### Screening crystals of three elements by density

Among 13 crystals of three elements, I looked for one with a density of 6.2 g/cm³, within 0.1 g/cm³, calculating the density with PBE in VASP for one candidate at a time. The table below lists the mean atomic mass of each candidate, which was known beforehand:

```
candidate          mean atomic mass (u)
KGe3Pb (P6_3/mmc)                  92.8
Al5BP6 (P3m1)                      27.6
LaPt3P (P4/nmm)                   151.0
GeSbTe3 (P4mm)                    115.4
Sb2P3H (P6/mmm)                    56.2
HfCuSi3 (P4mm)                     65.3
ZnSb2S6 (Fm-3m)                    55.7
GeSn2O3 (P6/mmm)                   59.7
Ge2SnP2 (P4/mmm)                   65.2
PdPt2Se3 (P4/mmm)                 122.2
TiCuF4 (P6/mmm)                    31.2
In3BiSb2 (Imm2)                   132.8
ScZr2F3 (P31m)                     47.4
```

To choose the next candidate, I relied on earlier results for crystals of three elements: those with a higher mean atomic mass mostly show a higher density.

The search began with HfCuSi3, which gave 6.5 g/cm³. That is too high, so I took a crystal with a lower mean atomic mass next: GeSn2O3, with a mean atomic mass of 59.7 u. It gave 6.2 g/cm³. That result identifies the crystal I was looking for, and no further candidates were examined.